Our target is a maximum zone-centre phonon frequency without LO shift of 627.26 cm⁻¹, within 30.00 cm⁻¹, among 15 crystals of space group P3m1. The maximum zone-centre phonon frequency without LO shift is calculated one crystal at a time with MACE-MPA-0 in MACE 0.3.16. Earlier calculations give us the mean nearest-neighbour distance of every candidate, listed below.

| candidate | mean nearest-neighbour distance (Å) |
|---|---|
| CoIrRu | 2.59 |
| Al3NiPt | 2.48 |
| Al6AsP2N3 | 2.06 |
| Fe2NiMo2Si4 | 2.34 |
| Al2Ga6As7N | 2.37 |
| NbRuMo | 2.73 |
| In6As3P2N | 2.51 |
| InCoNi2Sb | 2.49 |
| YScInN3 | 2.34 |
| ZrTiMo2N4 | 2.17 |
| Al2In4Sb3P3 | 2.59 |
| ZrHfCN | 2.30 |
| ZrSi3C4 | 1.94 |
| SiGeSn2O8 | 1.77 |
| AlInBN3 | 1.79 |

Earlier results for crystals of space group P3m1 show that those with a larger mean nearest-neighbour distance mostly have a lower maximum zone-centre phonon frequency without LO shift. We use this to guide the choice.

First up is In6As3P2N, with a maximum zone-centre phonon frequency without LO shift of 513.52 cm⁻¹.

Too low, so we move to a smaller mean nearest-neighbour distance and try Al2Ga6As7N (2.37 Å), which gives 648.35 cm⁻¹.

At 648.35 cm⁻¹, Al2Ga6As7N reaches the target. The search needed two runs.